Which of 13 crystals of space group I4mm has a minimum direct gap of 1.5 eV, within 0.1 eV? To find out, we calculate the minimum direct gap for one candidate after another with r2SCAN in the unnamed code. Below is the mean nearest-neighbour distance of every candidate as obtained in earlier calculations.

```
candidate,mean nearest-neighbour distance (Å)
BaCa3Nb2Al2O12,2.06
BaTa2Al2Pb3O12,2.10
SnPb4Te2S3,2.95
BaHf2PbO6,2.19
YSc3InN5,2.24
HfTiGe2O6,1.95
LaBiTeO2,2.57
WGeO5,1.80
ZrTiGe2O6,1.94
HfTiPb2O6,2.05
WSnO5,1.85
WSiO5,1.71
BaSrCa2Sb2O,2.81
```

Among crystals of space group I4mm, a larger mean nearest-neighbour distance has mostly gone together with a smaller minimum direct gap in earlier results. We use this to choose the next candidate.

For HfTiGe2O6, the first candidate, the calculation yields 3.1 eV. The target lies below this value. The next crystal should have a larger mean nearest-neighbour distance, and LaBiTeO2, at 2.57 Å, is chosen. Its result is 1.5 eV. This is the crystal we were looking for, so the search ends here, after two runs.